# Search among crystals of three elements for a target elastic constant C12

To identify which of 12 crystals of three elements reaches an elastic constant C12 of 39 GPa, within 5 GPa, the candidates are calculated in turn with SevenNet-l3i5 in SevenNet.

For each candidate, the volume per atom from earlier calculations is shown in the table.

\begin{tabular}{lr}
\hline
candidate & volume per atom (Å³) \\
\hline
InAlN2 (P3m1) & 13.3 \\
CdPbSe2 (R3m) & 34.9 \\
CoIrSi (P6\_3/mmc) & 12.4 \\
HfGeO3 (cubic perovskite) & 13.7 \\
AlInAs2 (P-4m2) & 26.5 \\
CdAg2Ge (Heusler) & 19.5 \\
Sc3InC (Pm-3m) & 18.9 \\
Mg3ZnO4 (R-3m) & 9.8 \\
FeCoNi6 (P4/mmm) & 10.9 \\
GaInSe2 (P4/mmm) & 24.1 \\
SiPb3O (Pm-3m) & 26.0 \\
ScAlSb2 (P4/mmm) & 25.3 \\
\hline
\end{tabular}

Among crystals of three elements, a lower elastic constant C12 is mostly seen where the volume per atom is larger, according to earlier results. This guides the selection.

CoIrSi is calculated first and yields 257 GPa. As the value is too high, CdPbSe2 is calculated next, its volume per atom being larger at 34.9 Å³. The result is 26 GPa. The value lies below the target. The next candidate, AlInAs2, has a smaller volume per atom (26.5 Å³) and yields 32 GPa. From a linear estimate through the last two results, the target corresponds to a volume per atom of about 16.7 Å³. The closest remaining candidate is Sc3InC, with 18.9 Å³, which yields 41 GPa. The crystal sought is thus found after four runs.